The strain along [001] under uniaxial stress is sought at which Zr2HfTiO8 (I-42m) has a transverse strain of -0.15 %, within 0.03 %, using calculations with PBE in Quantum ESPRESSO 7.5. No settings other than -1.6, -0.8, +0.8 and +1.6 % were accessible to the calculations.

At +1.6 %, the first run yields -0.26 %. The value so far is too low. Since a crystal that is stretched in one direction usually shrinks across it, the next setting is -0.8 %, which gives 0.13 %. A straight line through the last two runs reaches the target at about +0.92 %. The nearest available setting, +0.8 %, gives -0.13 %. The result meets the target of -0.15 % within the tolerance, so the search stops here.